# Finding the biaxial strain in the (0001) plane at which AlN (wurtzite) reaches a target maximum zone-centre phonon frequency without LO shift

We look for the biaxial strain in the (0001) plane that brings the maximum zone-centre phonon frequency without LO shift of AlN (wurtzite) to 739 cm⁻¹ (tolerance 1 cm⁻¹), using LDA in SIESTA 5.4.2. Runs are possible only at -1.5, -1, -0.5 and 0 %.

The first try uses 0 % and yields 733 cm⁻¹.

The first run sits at an end of the available range, and its value is too low. This leaves settings on one side only. The next run uses −0.5 % and gives 737 cm⁻¹.

The last step went the right way but not far enough, so the next run goes on to −1.5 %. It gives 747 cm⁻¹.

The runs at −1.5 % and −0.5 % enclose the target. Between them lies −1 %, which gives 742 cm⁻¹.

The search ends without a match. The target of 739 cm⁻¹ lies between the results for −1 % and −0.5 %, two neighbouring settings, yet both miss by more than the tolerance. −0.5 % comes closest and gives 737 cm⁻¹. Linear interpolation puts the target at about −0.70 %.